### Finding which of the crystals of space group P-4m2 reach a wanted band gap

This section asks which of 11 crystals of space group P-4m2 reaches a band gap of 0.497 eV, to within 0.100 eV. Candidates are calculated one by one with HSE06 in VASP 6.6.1. The geometries used here come from an earlier relaxation with PBE+D3(BJ). The following table lists the mean atomic mass, which is known for every candidate.

```json
[
  {"candidate": "LiAlS2", "mean atomic mass (u)": 25},
  {"candidate": "LiCuBr2", "mean atomic mass (u)": 58},
  {"candidate": "CuAgBr2", "mean atomic mass (u)": 83},
  {"candidate": "CuSbTe2", "mean atomic mass (u)": 110},
  {"candidate": "CdIBr", "mean atomic mass (u)": 106},
  {"candidate": "HgIBr", "mean atomic mass (u)": 136},
  {"candidate": "CuBiTe2", "mean atomic mass (u)": 132},
  {"candidate": "ZnCdSe2", "mean atomic mass (u)": 84},
  {"candidate": "LiGaS2", "mean atomic mass (u)": 35},
  {"candidate": "InCuTe2", "mean atomic mass (u)": 108},
  {"candidate": "CuAgCl2", "mean atomic mass (u)": 61}
]
```

The choice of candidates rests on earlier results for crystals of space group P-4m2. In these, the band gap is mostly smaller where the mean atomic mass is higher.

1. CuBiTe2 is calculated first. The result is 0.000 eV.
2. A result that is too low calls for a lower mean atomic mass. The candidate CuSbTe2 has 110 u. It yields 0.000 eV.
3. Being below the target, this calls for a candidate with a lower mean atomic mass. ZnCdSe2, at 84 u, gives 1.650 eV.
4. Line through the last two results: mean atomic mass ≈ 102 u. Nearest candidate left is CdIBr at 106 u. It gives 2.924 eV.
5. With CdIBr, the search moved away from the target despite the rule of thumb. The mean atomic mass is only part of the picture. Since the result lies above the target, a crystal with a higher mean atomic mass is taken next: InCuTe2, at 108 u, which gives 0.475 eV.

The target was 0.497 eV, and this result lies within the tolerance. This crystal is therefore the one that was sought.